Worked exercise: from a list of 16 crystals that contain beryllium, identify one with a transverse speed of sound of 2.09 km/s, give or take 0.09 km/s. The calculations use PBEsol in the unnamed code and are done one by one.

For each candidate the volume per atom has been calculated before, and the values are listed in the table.

\begin{tabular}{lrr}
\hline
candidate & structure & volume per atom (Å³) \\
\hline
Zn4BeTe2Se3 & Imm2 & 23.33 \\
BeAl2SiP4 & I-42m & 18.47 \\
BePd & CsCl type & 10.95 \\
BeCd2Se3 & P3m1 & 24.19 \\
Mg2Be2TeSe3 & R3m & 22.74 \\
BeCuN & P2\_1/c & 9.93 \\
ZnBe3Se4 & P-43m & 18.19 \\
ZnBeTe2 & I-42d & 24.76 \\
BeCu3S4 & P-43m & 16.11 \\
ZnBe2Cd3Te6 & P1 & 28.58 \\
MgBeSi2As4 & I-4 & 20.99 \\
Li2BeSnS4 & I-4 & 19.36 \\
CaBeO4 & P2\_1/c & 9.28 \\
Zn3Be2SeS4 & I-4m2 & 17.68 \\
Mg2BeCd2Te5 & R3m & 31.36 \\
BeAg2GeS4 & I-4 & 19.20 \\
\hline
\end{tabular}

Previous results for crystals that contain beryllium suggest that a larger volume per atom generally accompanies a lower transverse speed of sound. The choice of candidate is guided by this. Take CaBeO4 first. Its calculated transverse speed of sound is 4.15 km/s. The result is above the target. The next candidate should have a larger volume per atom, and ZnBeTe2, at 24.76 Å³, gives 2.39 km/s. A straight line through the last two results puts the target at a volume per atom of about 27.40 Å³. Of the candidates left, ZnBe2Cd3Te6 (28.58 Å³) comes nearest, and it gives 1.92 km/s. Taking the results so far together with the rule that has guided the search, the crystal we are looking for should have a volume per atom between 24.76 Å³ and 28.58 Å³. None of the candidates not yet tried falls within that range, so the search ends here. The closest result was that of ZnBe2Cd3Te6, at 1.92 km/s.